Searching crystals of space group Pnma that contain oxygen for a chosen band gap

To find which of 8 crystals of space group Pnma that contain oxygen reached a band gap of 3.779 eV, within 0.090 eV, candidates were calculated singly with LDA in GPAW. All crystal structures had been relaxed beforehand using r2SCAN.

The mean atomic mass was already known for every candidate, as the table below lists.

| candidate | mean atomic mass (u) |
|---|---|
| KTaO3 | 54 |
| Li3PO4 | 14 |
| Y2O3 | 45 |
| LiVPO5 | 21 |
| PbZrO3 | 69 |
| YGaO3 | 41 |
| AlGaO3 | 29 |
| Ba2CdO3 | 73 |

Previous calculations on crystals of space group Pnma that contain oxygen had shown a tendency for the band gap to be smaller when the mean atomic mass was higher. That tendency guided which candidate came next.

The first candidate was YGaO3, with a band gap of 3.894 eV. That was too high, so the next candidate had a higher mean atomic mass: KTaO3, with 54 u. It gave 1.692 eV. Fitting a straight line to the two latest results gave a mean atomic mass of about 42 u. The nearest remaining candidate, Y2O3 with 45 u, yielded 2.622 eV. The search ended without a match. Judging by the results so far and the rule that had guided the search, the crystal we wanted should have had a mean atomic mass between 41 u and 45 u, yet none of the untried candidates fell in that range. The closest result, after three runs, was that of YGaO3, at 3.894 eV.